Which of the crystals of space group Pmmm has the wanted maximum zone-centre phonon frequency without LO shift

Here is how I searched 12 crystals of space group Pmmm for a maximum zone-centre phonon frequency without LO shift of 681.6 cm⁻¹, within 20.0 cm⁻¹. The runs used PET-OMat-S in UPET, one candidate at a time.

These are the mean nearest-neighbour distances from earlier calculations, one per candidate.

```
candidate,mean nearest-neighbour distance (Å)
Al4CoNi2Ru,2.51
AlCuAg,2.61
AlCuAgPt,2.66
MnCoPdPt,2.68
HfTi2WO8,2.02
Y3Sc4AlN8,2.25
FeCoPt2,2.64
Ti2SiGe,2.63
FePd2Pt,2.66
CoPdPtW,2.69
Al4NiCu2Ru,2.55
Mn2Al4GaNi,2.61
```

Earlier results for crystals of space group Pmmm show that those with a larger mean nearest-neighbour distance mostly have a lower maximum zone-centre phonon frequency without LO shift. I used that to pick the next candidate.

The first candidate was Al4CoNi2Ru. Its maximum zone-centre phonon frequency without LO shift came out at 422.3 cm⁻¹. That is too low, so I picked a crystal with a smaller mean nearest-neighbour distance: Y3Sc4AlN8, at 2.25 Å. It gave 667.7 cm⁻¹. That matches 681.6 cm⁻¹ within the tolerance. This is the one. It took two runs.